This search asks at which biaxial strain in the (001) plane the density of Cu3Sn (Pmmn) reaches 9.10 g/cm³, within 0.01 g/cm³. r2SCAN calculations in the unnamed plane-wave code answer it. For this question, the data set offers runs at -0.8, 0, +0.8 and +1.6 % and nowhere else.

At 0 %, the first calculation yields 9.15 g/cm³.

So far the result is too high. Because stretching a crystal usually lowers its density, the next run uses +0.8 % and obtains 9.10 g/cm³. The target, 9.10 g/cm³, is reached within the tolerance, and the search stops.